**Choosing the pressure for a desired band gap in NaTlO2 (R-3m)**

The aim of this search is to find the pressure at which the band gap of NaTlO2 (R-3m) reaches 0.806 eV, within 0.006 eV. The question is answered with MS2 calculations in VASP. The crystal structures were not relaxed with the method used for the properties but, in a preceding step, with PBEsol. The calculations are possible at the settings 0, 1.5, 3 and 4.5 GPa and at no others.

The search begins at 0 GPa, where the result is 0.766 eV. With the first run at an extreme setting and its value too low, all remaining choices lay on one side. Of these, 3 GPa was taken next. Its result was 0.843 eV. A linear estimate from the last two points puts the target at roughly 1.6 GPa. The next run is therefore made at 1.5 GPa, the nearest available setting, and gives 0.806 eV. This is close enough to the target to end the search, which took three runs in total.